The target is a lattice parameter a of 4.7456 Å, with a tolerance of 0.0700 Å. The candidates are 8 crystals with the rock-salt structure. The lattice parameter a comes from PET-MAD-S 1.6+D3(BJ) calculations in UPET 0.3.1, one crystal at a time.

The mean atomic mass of each candidate is already known and listed below.

| candidate | mean atomic mass (u) |
|---|---|
| LiH | 4.0 |
| BaO | 76.7 |
| BaSe | 108.2 |
| AgBr | 93.9 |
| LiCl | 21.2 |
| MgTe | 76.0 |
| LiI | 66.9 |
| BaTe | 132.5 |

Earlier results for crystals with the rock-salt structure show that a higher mean atomic mass mostly goes with a larger lattice parameter a. This guides the choice of candidates. Starting with LiI gives 5.9170 Å. Too high. LiCl is chosen next for its lower mean atomic mass of 21.2 u. The result is 5.0697 Å. Above the target. The search turns to LiH, whose mean atomic mass is 4.0 u, a lower value. Its result is 3.9396 Å. This search ends with no crystal found. It used three runs. The wanted mean atomic mass is expected between 4.0 u and 21.2 u, based on the results and the search rule. The candidates not yet computed all fall outside that range. The best result is 5.0697 Å, obtained for LiCl.